The aim is to find the biaxial strain in the (0001) plane at which TiSi2C3 (P3m1) has a density of 3.50 g/cm³ (tolerance 0.01 g/cm³). Calculations were run with PBEsol in GPAW 26.7.0. The available settings are limited to -2.25, -1.5, -0.75 and 0 %.

Run 1 is at 0 % and gives 3.46 g/cm³. The current value is too low, and stretching a crystal usually lowers its density. The search therefore continued with −0.75 %, which produced 3.50 g/cm³. The result falls within the tolerance, which completes the search.